Which pressure gives Al2GaInN4 (P-42m) the wanted band gap

The band gap of Al2GaInN4 (P-42m) was to be brought to 1.84 eV, within 0.01 eV, by choosing the pressure. Each run used PBE in Quantum ESPRESSO. Runs were possible only at 0, 2.5, 5 and 7.5 GPa.

At 0 GPa, the first run gave 1.76 eV. An initial value below the target, obtained at the limit of the range, left settings on only one side to try. Next was 5 GPa: 1.92 eV. The last two results, joined by a straight line, pointed to about 2.5 GPa. The nearest setting was 2.5 GPa, which gave 1.84 eV. The result fell inside the tolerance, so no further runs were made. The search took three runs.